## Selection of a crystal with a specified effective hole mass from crystals of three elements

The question addressed was which of 11 crystals of three elements attains an effective hole mass of 2.16 mₑ, within 0.09 mₑ. The effective hole mass was calculated successively for single candidates, using PBE with SIESTA. The geometries used were obtained from a preceding relaxation with PBEsol. The table below gives the band gap of each candidate, as obtained in earlier calculations.

```
candidate  structure  band gap (eV)
Sc3GaP4           Cm            1.4
Hf3SiO8         C2/m            2.7
Hf2SnO6        P-3m1            2.6
Zn3CdO4           Cm            0.5
GaIn4P5         Imm2            0.9
Si5Ge6Sn       P-4m2            0.4
Hf3TiO8         Pmm2            2.7
FeSbO3           R3c            1.0
Al3InO6           R3            3.8
YTaO4          P-4m2            2.4
MgGa2O4       spinel            3.3
```

In earlier results for crystals of three elements, candidates with a larger band gap mostly showed a larger effective hole mass as well. The search is directed accordingly. The first candidate was Hf3TiO8, for which an effective hole mass of 1.57 mₑ was obtained. A result below the target was obtained, so MgGa2O4 was selected, having a larger band gap of 3.3 eV. The calculation gave 1.46 mₑ. Contrary to the rule of thumb, the result for MgGa2O4 departed from the target. The band gap alone is thus insufficient as a guide, and the search was continued. Since the last result was too low, a candidate with a larger band gap was taken. For Al3InO6 (3.8 eV), 2.18 mₑ was obtained. The target of 2.16 mₑ is thus met within the tolerance, and the search is concluded after three runs.